Which biaxial strain in the (100) plane gives Pb4TeSeS2 (Pm) the wanted band gap

For Pb4TeSeS2 (Pm), the biaxial strain in the (100) plane is changed until the band gap comes to 1.174 eV, within 0.020 eV. Method: PBE0@PBE. Program: GPAW. The calculations use structures relaxed beforehand with rev-vdW-DF2. Runs are available only at 0, +0.75, +1.5 and +2.25 %.

Run 1 at +0.75 % gives 1.107 eV. The value is below the target. With one run the direction is not known, so the second run is at +1.5 %. Result: 1.033 eV. By a straight line through the last two results, the target lies near +0.07 %. So the next run is at 0 %. It gives 1.222 eV. Settings 0 % and +0.75 % bracket the target of 1.174 eV. Both miss the tolerance. 0 % comes closest, with 1.222 eV. The target would be reached at about +0.31 % on a straight line between them.

The table below gives every run described above, in order.

```
strain (%)  band gap (eV)
0.75                1.107
1.5                 1.033
0                   1.222
```